Selecting from crystals of space group C2/c by longitudinal speed of sound

The question here is which of 10 crystals of space group C2/c has a longitudinal speed of sound of 7.087 km/s, within 0.100 km/s. The longitudinal speed of sound is calculated for one candidate at a time with MACE-MPA-0 in MACE. Earlier calculations already provide the volume per atom for every candidate, and these values are collected in the following table.

| candidate | volume per atom (Å³) |
|---|---|
| SnPb2TeS2 | 29.29 |
| FeH2SeO5 | 11.71 |
| MgZnSi2O6 | 11.46 |
| PdAs2 | 20.40 |
| Cs4SnO4 | 27.37 |
| LaNbSe4 | 27.19 |
| Ga2Ge2O7 | 12.53 |
| Cu2GeO2 | 13.34 |
| PtP2 | 16.98 |
| ZrSi2O6 | 13.32 |

Among crystals of space group C2/c, earlier results show that those with a larger volume per atom mostly have a lower longitudinal speed of sound. This guides the choice of the next candidate.

Beginning with SnPb2TeS2, the workflow obtains a longitudinal speed of sound of 3.092 km/s. Since the result lies below the target, a crystal with a smaller volume per atom is taken next: MgZnSi2O6, at 11.46 Å³, which gives 7.036 km/s. This crystal is therefore the one the search was looking for, and the search ends after two runs.